**Targeting a given maximum zone-centre phonon frequency without LO shift within crystals of space group R3m**

The question is which of 11 crystals of space group R3m has a maximum zone-centre phonon frequency without LO shift of 388 cm⁻¹, within 10 cm⁻¹. The maximum zone-centre phonon frequency without LO shift is calculated with MACE-MPA-0 in MACE 0.3.16, one candidate at a time. Earlier calculations provide the bulk modulus of all candidates, as summarized below.

```
candidate   bulk modulus (GPa)
Ta2Nb2SiC3              236.80
Li2Ga2CdSn               35.24
In4BiSbP2                45.15
ZnCuTeS                  52.22
Si6SnPb                  60.49
NbCrSiC                 165.06
Ni2MoSi3                172.65
Zn5TeSeS3                56.96
Al3GaIn3P7               79.70
Al3GaInN5               173.81
Zr4HfCN4                259.99
```

Earlier results show a trend among crystals of space group R3m: the bulk modulus and the maximum zone-centre phonon frequency without LO shift mostly rise together, so a higher bulk modulus points to a higher maximum zone-centre phonon frequency without LO shift. The candidates are chosen accordingly. In4BiSbP2 comes first and gives 278 cm⁻¹. The value is too low, which points to a higher bulk modulus. The next candidate, Al3GaIn3P7 at 79.70 GPa, gives 428 cm⁻¹. A linear estimate from the last two results places the target near a bulk modulus of 70.49 GPa. The closest remaining candidate is Si6SnPb (60.49 GPa), which yields 389 cm⁻¹. With this result the crystal sought is found, and no further candidates are examined.